Which of 11 crystals of space group R3 has a lattice parameter a of 5.04 Å, within 0.02 Å? The lattice parameter a is calculated with SevenNet-l3i5+D3(BJ) in SevenNet 0.13.0, one candidate at a time. The mean atomic mass of each candidate is already known:

```
candidate  mean atomic mass (u)
TiZn2GeO6                  34.7
Cu2GeSnO6                  41.4
ScAlIn2O6                  39.8
MgZn5O6                    37.3
ScIn3O6                    48.5
MgTi2NiO6                  27.5
Zn2SiSnO6                  37.4
LaYI6                     123.7
Al2GaInO6                  33.5
GaIn3O6                    51.0
ScGa2InO6                  39.5
```

For crystals of space group R3, earlier results link a higher mean atomic mass to a larger lattice parameter a in most cases. The choice of the next candidate follows this trend. For the first candidate, ScAlIn2O6, the lattice parameter a comes out as 5.30 Å. The result is too high. A crystal with a lower mean atomic mass follows, MgTi2NiO6 at 27.5 u, and gives 5.06 Å. This is the crystal that was looked for, and the search stops here.